## Picking one of the crystals of three elements by its maximum zone-centre phonon frequency without LO shift

Here we ask which of 12 crystals of three elements comes within 20.00 cm⁻¹ of a maximum zone-centre phonon frequency without LO shift of 679.44 cm⁻¹. Calculations with r2SCAN+D3(BJ)-ATM in the unnamed code are run for one candidate after another. For each candidate, the mean nearest-neighbour distance is already known from earlier calculations. The values are collected in the following table.

```
candidate          mean nearest-neighbour distance (Å)
CuScO2 (P6_3/mmc)                               1.8914
GaAlSb2 (P3m1)                                  2.6513
HfTiO4 (I4_1md)                                 1.9671
GaAl3As4 (Amm2)                                 2.4475
TeSeO6 (R-3)                                    1.8102
ZrTiO4 (I-4m2)                                  1.9800
HfTiO4 (I-4m2)                                  1.9788
Al3AsP2 (P3m1)                                  2.3767
MgSiAs2 (I-42d)                                 2.4147
HfGeO4 (F-43m)                                  1.7637
La4Se3N2 (Pnnm)                                 2.6101
LiAuO (I4/mmm)                                  1.9878
```

When choosing among crystals of three elements, it helps that a larger mean nearest-neighbour distance has mostly gone with a lower maximum zone-centre phonon frequency without LO shift in earlier results for such crystals. We let this guide the search. Our first calculation is for MgSiAs2, with a result of 397.82 cm⁻¹. The value lies below the target, so we turn to LiAuO, whose mean nearest-neighbour distance of 1.9878 Å is smaller. It comes out at 582.59 cm⁻¹. From a straight line through the previous two results, the target should sit at a mean nearest-neighbour distance near 1.7640 Å. The best match left is HfGeO4, whose mean nearest-neighbour distance is 1.7637 Å, and it gives 1037.11 cm⁻¹. A straight line through the last two results puts the target at a mean nearest-neighbour distance of about 1.9400 Å. Of the candidates left, HfTiO4 (I4_1md) comes nearest (1.9671 Å), and it gives 818.74 cm⁻¹. The result is above the target. We therefore move to a larger mean nearest-neighbour distance and try ZrTiO4 (1.9800 Å), which gives 667.70 cm⁻¹. This is the crystal that meets the target, found after five runs.